# Choosing the pressure that gives TaB2 (P6/mmm) its target bulk modulus

Which pressure gives TaB2 (P6/mmm) a bulk modulus of 332.20 GPa, within 2.00 GPa? Runs with PBEsol in VASP 6.6.1 settle this. Calculations can only be run at the following settings: 0, 3, 6 and 9 GPa.

A first calculation at 0 GPa yields 319.91 GPa. Since the first run was already at an end of the range and came out too low, all remaining settings lie on one side. 3 GPa is next and gives 331.95 GPa. The result agrees with the target of 332.20 GPa within the tolerance, so no further runs are needed.